Searching crystals that contain cadmium for a crystal with a chosen transverse speed of sound

The task is to pick out, among 9 crystals that contain cadmium, one with a transverse speed of sound of 3.1 km/s, within 0.1 km/s. Each candidate is calculated in turn with MACE-MPA-0 in MACE.

The table below gathers the volume per atom of each candidate, taken from earlier calculations.

| candidate | structure | volume per atom (Å³) |
|---|---|---|
| CdAs2O6 | P-31m | 11.691 |
| CdBi2O6 | Pmn2_1 | 14.945 |
| Zn4CdO5 | Imm2 | 13.206 |
| ZnGa4CdO8 | F-43m | 11.355 |
| HgCdSe2 | P4/mmm | 24.243 |
| Mg2Zn2CdCuO6 | Cm | 12.937 |
| HfCd4SiO8 | P2/m | 12.464 |
| MgZnCd2Te2Se2 | P1 | 30.779 |
| Mg3Cd5O8 | P3m1 | 15.168 |

For crystals that contain cadmium, previous calculations show that those with a larger volume per atom usually have a lower transverse speed of sound, and the search makes use of this trend.

First in line is HgCdSe2, with a calculated transverse speed of sound of 1.6 km/s. That is too low, so the next candidate should have a smaller volume per atom: ZnGa4CdO8, with 11.355 Å³. It gives 3.1 km/s. That is within the tolerance, so this crystal is the one the search was looking for, found after two runs.